### Matching a wanted bulk modulus within crystals of space group Pm-3m

Which of these 12 crystals of space group Pm-3m has a bulk modulus of 59.3 GPa, within 4.0 GPa? The bulk modulus is calculated for one candidate at a time with LDA in GPAW 26.7.0. For reference, the table below gives the mean nearest-neighbour distance of the candidates, taken from earlier calculations.

| candidate | mean nearest-neighbour distance (Å) |
|---|---|
| Ca3PN | 2.50 |
| HfAg3C | 2.30 |
| Y4P3S | 2.76 |
| Ta3InC | 2.31 |
| ScAg3C | 2.30 |
| Sc3InC | 2.41 |
| Te | 3.12 |
| MgPb3Se4 | 2.96 |
| Ca3AsN | 2.52 |
| CaB6 | 1.84 |
| Ca3BiN | 2.59 |
| Ca3SbN | 2.57 |

Earlier results for crystals of space group Pm-3m show that those with a larger mean nearest-neighbour distance mostly have a lower bulk modulus. We use this to choose the next candidate. First up is Ca3AsN, with a bulk modulus of 71.7 GPa. That is too high, so next is a crystal with a larger mean nearest-neighbour distance. This is Ca3BiN, at 2.59 Å, and it gives 65.3 GPa. The result is too high. We move to Y4P3S, whose mean nearest-neighbour distance is larger at 2.76 Å, and get 102.0 GPa. The result for Y4P3S moved away from the target, against the rule of thumb. So the mean nearest-neighbour distance is not all that counts. Since the result is too high, we turn to MgPb3Se4, which has a larger mean nearest-neighbour distance (2.96 Å). It gives 59.8 GPa. That fits the target of 59.3 GPa. The crystal is found after four runs.